To find the biaxial strain in the (0001) plane at which the density of AlFe2BiO6 (R3) comes to 6.630 g/cm³, give or take 0.010 g/cm³, I did a series of PBE runs in the unnamed plane-wave code. The only settings available for runs are -4.5, -3, -1.5 and 0 %.

First run: -4.5 %, result 6.759 g/cm³.

The result so far is too high. Since stretching a crystal usually lowers its density, I moved to -3 %, which gives 6.710 g/cm³.

The linear estimate from the last two points is about -0.6 %. I ran the closest available setting, 0 %, and got 6.535 g/cm³.

A straight line through the last two runs reaches the target at about -1.6 %. The nearest setting available is -1.5 %, which gives 6.628 g/cm³.

That is within the tolerance, so the search ends here.

Here are all the runs described above, in the order I made them.

| strain (%) | density (g/cm³) |
|---|---|
| -4.5 | 6.759 |
| -3 | 6.710 |
| 0 | 6.535 |
| -1.5 | 6.628 |